Looking through crystals that contain nitrogen for the right Young's modulus

Which of these 11 crystals that contain nitrogen has a Young's modulus of 384 GPa, within 20 GPa? We calculate the Young's modulus one candidate at a time with PBEsol in VASP. We already have the formation energy for all candidates from earlier work, as follows.

```json
[
  {"candidate": "TiVN2", "structure": "P4/mmm", "formation energy (eV/atom)": -1.567},
  {"candidate": "Y2Sc5GaN8", "structure": "P4/mmm", "formation energy (eV/atom)": -1.711},
  {"candidate": "Sc3Ga5N8", "structure": "I-4m2", "formation energy (eV/atom)": -0.953},
  {"candidate": "AlInB3N5", "structure": "Cm", "formation energy (eV/atom)": -0.743},
  {"candidate": "Y3InN4", "structure": "P4/mmm", "formation energy (eV/atom)": -1.369},
  {"candidate": "AlIn2AsN2", "structure": "I-4m2", "formation energy (eV/atom)": -0.281},
  {"candidate": "CuSeCN", "structure": "P6_3mc", "formation energy (eV/atom)": 0.286},
  {"candidate": "InNO3", "structure": "R3m", "formation energy (eV/atom)": -0.566},
  {"candidate": "Sc4AlN5", "structure": "I4/m", "formation energy (eV/atom)": -1.873},
  {"candidate": "Ta2MoN3", "structure": "R32", "formation energy (eV/atom)": -1.089},
  {"candidate": "LiZnN", "structure": "half-Heusler", "formation energy (eV/atom)": -0.360}
]
```

Among crystals that contain nitrogen, a higher formation energy has mostly gone with a lower Young's modulus in earlier results, so that is our guide here.

Our first calculation, for CuSeCN, gives 40 GPa. The result is below the target, so the next pick has a lower formation energy. That is Sc3Ga5N8, with -0.953 eV/atom, and it gives 163 GPa. The value is too low, so we went for Y2Sc5GaN8, which has a lower formation energy of -1.711 eV/atom. It gives 333 GPa. Since we fell short, the next candidate is Sc4AlN5, whose formation energy is lower at -1.873 eV/atom. It comes out at 392 GPa. This is the one we were looking for, found after four runs.